Among 16 crystals that contain germanium, which one has a formation energy of -2.4718 eV/atom, to within 0.1000 eV/atom? Candidates are calculated one after the other with PBEsol in VASP.

The following table gives the volume per atom of each candidate, taken from previous calculations.

```
candidate             volume per atom (Å³)
Si4Ge2Pb3C5 (Cm)                     16.70
Si2GeSn5 (I-42m)                     29.15
GeSnBi2Te5 (Cm)                      32.44
WSiGe (P4mm)                         14.15
TiGeO4 (I-4m2)                       11.06
TiPd2PtSi3Ge (Pm)                    15.07
Ge3SnPb4 (P3m1)                      32.94
HfSi2GeO8 (I-4m2)                    10.10
Co2NiPtSi2Ge2 (I4mm)                 12.68
HfW2GeO10 (Pmm2)                     12.53
NiGe (NiAs type)                     13.61
CoWSi2Ge2 (P4/mmm)                   13.38
Cr3GeP (P-42_1m)                     13.53
Si4GeSnO12 (C2)                      13.58
ZrIr6Si3Ge3 (P-6m2)                  15.19
Ni8Si7Ge (Cm)                        11.98
```

Among crystals that contain germanium, a larger volume per atom has mostly been found together with a higher formation energy in earlier results, and the search is directed accordingly. For Si4Ge2Pb3C5, the first crystal considered, the calculation gives 0.5020 eV/atom. As the result is too high, a candidate with a smaller volume per atom is taken next. For TiGeO4 (11.06 Å³), the calculation gives -2.4301 eV/atom. This is the crystal that was sought, and the search concludes here.